### Locating a prescribed Fermi velocity among crystals of space group P-3m1 that contain tin

Question: which of the 15 crystals of space group P-3m1 that contain tin has a Fermi velocity of 9.597 ×10⁵ m/s, within 0.200 ×10⁵ m/s? The Fermi velocity is calculated with r2SCAN in the unnamed plane-wave code, one candidate at a time.

The mean nearest-neighbour distance of each candidate is known from earlier calculations:

```json
[
  {"candidate": "ZnNiSn2", "mean nearest-neighbour distance (Å)": 2.5666},
  {"candidate": "CuAgSn2", "mean nearest-neighbour distance (Å)": 2.6900},
  {"candidate": "PdPtSn2", "mean nearest-neighbour distance (Å)": 2.7410},
  {"candidate": "CoCuSn2", "mean nearest-neighbour distance (Å)": 2.5575},
  {"candidate": "NiAuSn2", "mean nearest-neighbour distance (Å)": 2.6352},
  {"candidate": "CoAuSn2", "mean nearest-neighbour distance (Å)": 2.6147},
  {"candidate": "AuPdSn2", "mean nearest-neighbour distance (Å)": 2.7669},
  {"candidate": "GeSn", "mean nearest-neighbour distance (Å)": 2.6264},
  {"candidate": "CuPdSn2", "mean nearest-neighbour distance (Å)": 2.6775},
  {"candidate": "NiCuSn2", "mean nearest-neighbour distance (Å)": 2.5703},
  {"candidate": "NiSn2", "mean nearest-neighbour distance (Å)": 2.5873},
  {"candidate": "AuPtSn2", "mean nearest-neighbour distance (Å)": 2.7574},
  {"candidate": "AgPdSn2", "mean nearest-neighbour distance (Å)": 2.7548},
  {"candidate": "NiPdSn2", "mean nearest-neighbour distance (Å)": 2.6253},
  {"candidate": "AgSn3", "mean nearest-neighbour distance (Å)": 3.0881}
]
```

For crystals of space group P-3m1 that contain tin, earlier results indicate that mean nearest-neighbour distance and Fermi velocity mostly rise together: a larger mean nearest-neighbour distance usually means a higher Fermi velocity. The next candidate is picked on this basis.

For ZnNiSn2, the first candidate, the Fermi velocity is 9.194 ×10⁵ m/s. Too low, so a crystal with a larger mean nearest-neighbour distance is next: NiSn2, with mean nearest-neighbour distance 2.5873 Å. It gives 9.615 ×10⁵ m/s. The target is 9.597 ×10⁵ m/s, and this crystal meets it. Total: two runs.